Candidates among crystals of two elements for a chosen band gap

The aim is to find which of 14 crystals of two elements has a band gap of 2.707 eV, to within 0.200 eV. The band gap is calculated for one candidate at a time with rSCAN in Quantum ESPRESSO 7.5. Before these calculations, the structures had been relaxed using r2SCAN+D3(BJ).

The mean atomic mass of each candidate is already known and is listed below.

<table>
<tr><th>candidate</th><th>structure</th><th>mean atomic mass (u)</th></tr>
<tr><td>BeCl2</td><td>fluorite</td><td>27</td></tr>
<tr><td>TiBr4</td><td>C2/c</td><td>73</td></tr>
<tr><td>H2O</td><td>P4_2nm</td><td>6</td></tr>
<tr><td>BeCl2</td><td>CdI2 type</td><td>27</td></tr>
<tr><td>BeBr2</td><td>Ibam</td><td>56</td></tr>
<tr><td>CuI</td><td>wurtzite</td><td>95</td></tr>
<tr><td>ZrS3</td><td>P2_1/m</td><td>47</td></tr>
<tr><td>CuI</td><td>rock salt</td><td>95</td></tr>
<tr><td>H2S</td><td>P4_2nm</td><td>11</td></tr>
<tr><td>BeCl2</td><td>Ibam</td><td>27</td></tr>
<tr><td>TiS3</td><td>P2_1/m</td><td>36</td></tr>
<tr><td>CuI</td><td>P-3m1</td><td>95</td></tr>
<tr><td>HfS3</td><td>P2_1/m</td><td>69</td></tr>
<tr><td>CuI</td><td>zinc blende</td><td>95</td></tr>
</table>

Among crystals of two elements, a higher mean atomic mass has mostly gone with a smaller band gap in earlier results. The search uses this to pick the next candidate.

Starting with CuI (wurtzite), the result is 1.766 eV. Since this lies below the target, the next candidate is TiBr4, with a lower mean atomic mass of 73 u. It gives 1.940 eV. The value is below the target. The next candidate has a lower mean atomic mass: HfS3, at 69 u, which gives 1.264 eV. The result for HfS3 moved away from the target, against the rule of thumb, so the mean atomic mass is not all that counts. As the result is too low, the search moves to a lower mean atomic mass, choosing ZrS3 (47 u). This gives 1.458 eV. Too low, so BeCl2 (fluorite) is chosen next for its lower mean atomic mass of 27 u. Its result is 2.645 eV. This is the crystal that matches 2.707 eV, so the search finishes here.